### Identifying a crystal with the required change in volume per atom from among indium-doped crystals

Which of 13 indium-doped crystals has a change in volume per atom of -0.5 %, within 0.1 %? Candidates are calculated one by one, using PET-OMAD-S in UPET.

Earlier calculations give the following values of distance to the site's neighbours for the candidates.

```
candidate	crystal structure	defect	mean distance to neighbours (Å)
HgPt2Se3	P-3m1	In-doped, cell of 36 atoms	2.68
Al4GaCuO8	F-43m	In-doped, cell of 28 atoms	2.15
NiSi2	Immm	In-doped, +2% biaxial strain in the (110) plane, cell of 24 atoms	2.47
Zn3CdSe4	P-43m	In-doped, cell of 32 atoms	2.60
SiSn5	P-3m1	In-doped, cell of 36 atoms	2.71
ZnGeO3	R3c	In-doped, cell of 40 atoms	2.07
CdSnSb2	R3m	In-doped, cell of 28 atoms	2.86
Si9GeC2	Cm	In-doped, cell of 24 atoms	2.17
CdTe	zinc blende	In-doped, cell of 32 atoms	2.82
TaPbS2	P6_3/mmc	In-doped, cell of 32 atoms	2.88
SnPbSe2	R-3m	In-doped, cell of 28 atoms	2.96
PdPtGe	Pm	In-doped, cell of 27 atoms	2.73
Pt4SiGe	C2/m	In-doped, cell of 24 atoms	2.66
```

The selection draws on earlier results for indium-doped crystals, in which a larger distance to the site's neighbours has mostly been accompanied by a smaller change in volume per atom.

Starting with In-doped Si9GeC2, the change in volume per atom comes out at 2.2 %. Since the value is too high, the search moves to a larger distance to the site's neighbours and takes In-doped PdPtGe (2.73 Å), which yields 1.6 %. The value exceeds the target. We therefore moved to In-doped SnPbSe2, whose distance to the site's neighbours is larger at 2.96 Å, and obtained -1.1 %. The last two results, joined by a straight line, point to a distance to the site's neighbours of about 2.91 Å. In-doped TaPbS2, with 2.88 Å, is the closest remaining candidate and gives -0.5 %. That identifies the crystal sought. The search is complete after four runs.